Which of 10 crystals of space group P-6m2 has a minimum optical phonon frequency of 102 cm⁻¹, within 3 cm⁻¹? Candidates are calculated one at a time with r2SCAN+rVV10 using the unnamed plane-wave code.

The following values of the mean nearest-neighbour distance were calculated earlier. There is one per candidate.

```
candidate	mean nearest-neighbour distance (Å)
ScAlGa2O6	1.945
WMoTe4	2.722
InTe	2.812
PtMoTe4	2.719
TaNbP2	2.532
InS	2.521
NbW3Se8	2.547
ZrWTe2S2	2.688
TiMoTe4	2.751
Ni2SeS	2.403
```

Candidates are chosen with one trend in mind. In earlier results for crystals of space group P-6m2, those with a larger mean nearest-neighbour distance mostly show a lower minimum optical phonon frequency. The first candidate is NbW3Se8. Its minimum optical phonon frequency comes out as 15 cm⁻¹. The result is below the target. The next candidate should have a smaller mean nearest-neighbour distance. That is Ni2SeS, at 2.403 Å, which gives 102 cm⁻¹. The result is within the tolerance of the target. This crystal is the answer, found after two runs.